Task: among 14 crystals that contain gallium, find one with an effective hole mass of 1.47 mₑ, within 0.06 mₑ. I compute one candidate at a time, using LDA in the unnamed code. Earlier calculations give the minimum direct gap of each candidate:

```
candidate           minimum direct gap (eV)
AlGaO3 (R3c)                           4.32
GaInSeS (R3m)                          0.67
ScGaO3 (P6_3/mmc)                      3.21
ScAlGaInO6 (R3)                        3.32
AlGa2As3 (P3m1)                        0.78
ScAlGa2S6 (R3)                         1.55
GaS (R-3m)                             1.50
Ga2BP3 (Cc)                            1.37
AlGa3SbAs3 (Pmm2)                      0.39
GaAlAs2 (P-4m2)                        1.05
Al2GaP3 (P3m1)                         2.04
Y2ScGaN4 (R-3m)                        1.29
AlGa2P3 (P3m1)                         1.43
Ga2In3As2P3 (Imm2)                     0.36
```

Among crystals that contain gallium, a larger minimum direct gap has mostly gone with a larger effective hole mass in earlier results. This guides my choice. The first calculation, for AlGa2P3, gives 0.30 mₑ. Below target. The next choice is AlGaO3, with a larger minimum direct gap of 4.32 eV, giving 1.47 mₑ. That is the crystal sought. I needed two runs to find it.